**Selecting from crystals that contain germanium by band gap**

Goal: a band gap of 1.5 eV (tolerance 0.1 eV) among 10 crystals that contain germanium. Method: HSEsol in VASP, one candidate per run. All structures used here had first been relaxed with rVV10.

The candidates and their known mean atomic mass are as follows.

```
candidate           mean atomic mass (u)
Sc2Ge2Te5 (P-3m1)                     97
GeBi2Te4 (R-3m)                      143
GeSnF4 (P2_1)                         45
GeSnO2 (P4mm)                         56
GeBi2Te2S2 (R3m)                     116
ScGeSnSbTe5 (P3m1)                   111
GeSnTeSe (Pm)                         99
Ge2As2Te5 (P-3m1)                    104
ScGe2SbTe5 (P3m1)                    106
GeSn3O4 (I4mm)                        62
```

Among crystals that contain germanium, earlier results indicate that a higher mean atomic mass usually comes with a smaller band gap. This tells me which candidate to try.

My first calculation was for Sc2Ge2Te5. It gave 1.1 eV.

The result is below the target. Next came GeSn3O4, with a lower mean atomic mass of 62 u, which gave 1.1 eV.

To bring the value up, I picked GeSnO2, with a lower mean atomic mass (56 u), and got 1.5 eV.

With this result inside the tolerance, I have found the crystal, after three runs.